### Finding the pressure that gives InB2As3 (P-6m2) a chosen lattice parameter a

Let's find the pressure at which the lattice parameter a of InB2As3 (P-6m2) hits 3.399 Å, within 0.002 Å. We use VASP with PBE+D3(BJ) for each run. Keep in mind that runs are possible only at 0, 1, 2 and 4 GPa, and at no other setting.

At 0 GPa, our first calculation comes out at 3.411 Å.

The value so far is too high. We know that pressure usually shortens the lattice parameters, so the next setting should be on the side this points to. That is 1 GPa, and it gives 3.400 Å.

Close enough, so no further runs are needed.